**Finding the pressure that gives Ba2CuAuAs2 (P-6m2) a chosen lattice parameter c**

The goal here is to find the pressure at which Ba2CuAuAs2 (P-6m2) has a lattice parameter c of 9.1036 Å, within 0.0300 Å. We answer this with PBEsol, using GPAW. You may choose only among 0, 2, 4, 6 and 8 GPa, since no other settings can be run.

The first run, at 4 GPa, gives 8.8169 Å. We know that pressure usually shortens the lattice parameters. With the current value too low, this points to 0 GPa as the next setting, which gives 9.1162 Å. With this result close enough to 9.1036 Å, the search ends after two runs.